This search looks for the biaxial strain in the (100) plane that brings the band gap of Ba2TaAlO6 (P4/mmm) to 0.946 eV within 0.008 eV. All runs use PBEsol in Quantum ESPRESSO 7.5. For now, the runs are limited to the settings -2, -1, 0, +1 and +2 %.

A first run at 0 % comes out at 0.891 eV.
As the value is below the target and the direction is not yet known, a run at +2 % follows. The result is 0.961 eV.
The results at 0 % and +2 % lie on either side of the target. A run at +1 %, between them, gives 0.923 eV.
No available setting gives a result within the tolerance. The target 0.946 eV falls between the results for +1 % and +2 %, two neighbours, and +2 % comes closest at 0.961 eV. Interpolating in a straight line gives about +1.6 %.